At which pressure does the density of YSc2Al2N5 (R3m) come to 4.667 g/cm³, within a tolerance of 0.008 g/cm³? Calculations with CHGNet 0.3.0, carried out in the chgnet package, are used to answer this. Runs were possible at 0, 1.5, 3 and 6 GPa only, and the discussion below is confined to these settings.

The first calculation, at 1.5 GPa, gives 4.629 g/cm³. At 6 GPa, the calculation gives 4.744 g/cm³. This setting was selected because the preceding value was too low and because pressure raises the density. Linear estimation from the two latest runs suggests a setting of about 3.0 GPa. The nearest available choice, 3 GPa, is calculated next and yields 4.664 g/cm³. This lies within the tolerance, and the search therefore ends after three runs.